Looking through crystals of space group F-43m for the required band gap

This search covers 10 crystals of space group F-43m. The target is a band gap of 4.33 eV, with a tolerance of 0.08 eV, and I calculate the candidates singly with LDA in ABINIT. All structures were relaxed beforehand with PBE, and I kept them fixed for the calculations reported here. Here is the mean atomic mass of every candidate, known in advance.

```
candidate,mean atomic mass (u)
MgZnAl4O8,23.26
HfSiO4,45.10
CaZrTiPbO6,48.24
CaZrHfPbO6,61.30
HfSnO4,60.20
TiSiO4,23.32
CsRbScInF6,49.21
SiGeO4,27.45
ZrSiO4,30.55
SnSiO4,35.13
```

Earlier results for crystals of space group F-43m indicate that the band gap tends to be smaller when the mean atomic mass is higher, so I chose candidates with this in mind.

1. I started with HfSnO4. Its band gap comes out as 3.59 eV.
2. The value is too low. So the next pick is CaZrTiPbO6, whose mean atomic mass is lower, at 48.24 u. It gives 2.42 eV.
3. The rule of thumb failed for CaZrTiPbO6, whose result moved away from the target. The mean atomic mass alone does not settle it, so the search continues. Since the result is too low, I moved to MgZnAl4O8, whose mean atomic mass is lower at 23.26 u. The result is 4.29 eV.

I therefore ended the search here, since this is the crystal I set out to find.